The search covers 10 films that contain zirconium, looking for a band gap of 4.28 eV within 0.10 eV, and each candidate is calculated individually with r2SCAN in the unnamed plane-wave code. Earlier calculations already give the mean nearest-neighbour distance for every candidate, as listed here:

```
candidate          crystal structure                    film  mean nearest-neighbour distance (Å)
Zr2Au(100)                    I4/mmm                   6.6 Å                                2.884
Zr2S(11-20)                CdI2 type                   3.5 Å                                2.579
ZrTi2N2O(110)                   I4mm                   8.7 Å                                2.100
Zr2Ge4SO11(10-11)                  –  12 Å, S at the surface                                1.891
ZrTiSi3Ge(100)                    C2                   4.4 Å                                2.486
ZrTiO4(001)                     P2/c                   7.6 Å                                1.924
ZrTaC2(010)                     C2/m                   6.4 Å                                2.130
ZrSeO(001)                     P2_13                   5.8 Å                                2.156
Sr2ZrSnO6(100)                P4/mbm                   8.7 Å                                2.109
ZrGe2O6(11-20)                 P-31m                   9.8 Å                                1.869
```

Since earlier results for films that contain zirconium show that a larger mean nearest-neighbour distance mostly comes with a smaller band gap, that relation is used to decide which candidate to try. The search begins with Sr2ZrSnO6(100), for which the band gap is 2.91 eV. That is too low, so the next candidate should have a mean nearest-neighbour distance that is smaller: ZrGe2O6(11-20), with 1.869 Å. It gives 4.22 eV. This is the one we were after, which ends the search after two runs.